Which biaxial strain in the (001) plane gives HfN (rock salt) a mean nearest-neighbour distance of 2.2300 Å, within 0.0005 Å? We address this with LDA calculations in GPAW 26.7.0. Calculations are available only at 0, +0.5, +1 and +1.5 %.

The initial setting is 0 %. It yields 2.2336 Å. A value that is too high results from the first, extreme setting. Only the settings on one side stay in play. +0.5 % follows and gives 2.2298 Å. The target, 2.2300 Å, is thus met within the tolerance. In total the search took two runs. An interpolation between the runs places exactly 2.2300 Å near +0.474 %.